Among 16 films with (010) faces, we search for one whose work function is 5.284 eV within 0.080 eV. The candidates are calculated one by one with PBEsol, using GPAW 26.7.0.

From earlier calculations, the mean nearest-neighbour distance of each candidate is already known. The values are listed below.

| candidate | crystal structure | film | mean nearest-neighbour distance (Å) |
|---|---|---|---|
| ZrTiSi2(010) | P2_1/m | 7.4 Å | 2.49 |
| NbWO4(010) | Cmmm | 7.0 Å | 1.94 |
| CoNiSiGe(010) | Pmc2_1 | 11.6 Å | 2.27 |
| TaWSi4(010) | Cmmm | 16.0 Å | 2.58 |
| CdCuGe(010) | Ima2 | 6.3 Å | 2.56 |
| AgAu2Sn(010) | Cmcm | 10.2 Å | 2.88 |
| Ca2GaSn(010) | Amm2 | 4.5 Å | 2.83 |
| Ti5Si2Ge8(010) | – | 11 Å, Si at the surface | 2.59 |
| Ca2In(010) | Pnma | 10.6 Å | 3.28 |
| TaAl2Pt(010) | Pmc2_1 | 5.7 Å | 2.60 |
| TiSi(010) | Cmmm | 6.2 Å | 2.62 |
| PdGe(010) | Pnma | 7.0 Å | 2.45 |
| Pt3Se4S2(010) | C2/m | 5.6 Å | 2.41 |
| TaNbAs2(010) | Imm2 | 5.2 Å | 2.55 |
| PdPtGe2(010) | Pmc2_1 | 18.4 Å | 2.47 |
| W2MoSi5Ge(010) | Cm | 4.6 Å | 2.51 |

In films with (010) faces, as earlier results show, the work function mostly decreases as the mean nearest-neighbour distance becomes larger. This served as our guide in the search.

1. First we calculate Ti5Si2Ge8(010) and obtain 4.661 eV.
2. To bring the value up, we take PdGe(010), which has a smaller mean nearest-neighbour distance (2.45 Å). This gives 4.553 eV.
3. With PdGe(010) the value went the wrong way, contrary to the rule of thumb. This shows that the mean nearest-neighbour distance alone does not decide the result, and the search goes on. To bring the value up, we take CoNiSiGe(010), which has a smaller mean nearest-neighbour distance (2.27 Å). This gives 4.378 eV.
4. CoNiSiGe(010) did not behave as the rule of thumb predicts, so the mean nearest-neighbour distance is not all that counts. The search continues from here. Since the value is too low, the next choice is NbWO4(010), with a smaller mean nearest-neighbour distance of 1.94 Å. Its result is 5.257 eV.

That matches the target of 5.284 eV, and the search stops after four runs.